We searched for the pressure that brings the density of CaSc2Sn2 (P4mm) to 4.42 g/cm³ within 0.04 g/cm³, calculating each setting with PBEsol in VASP. The available runs are restricted to 0, 2, 4, 6 and 8 GPa, and intermediate settings were not computed.

The search began at 0 GPa, where the value is 3.59 g/cm³. Given that pressure raises the density, a value that is too low points toward 2 GPa, and the run there gave 3.81 g/cm³.

A straight line through the last two runs reaches the target at about 7.5 GPa. The nearest available setting is 8 GPa, which gives 4.44 g/cm³. This lies within the tolerance around the target of 4.42 g/cm³, so the search ends after three runs.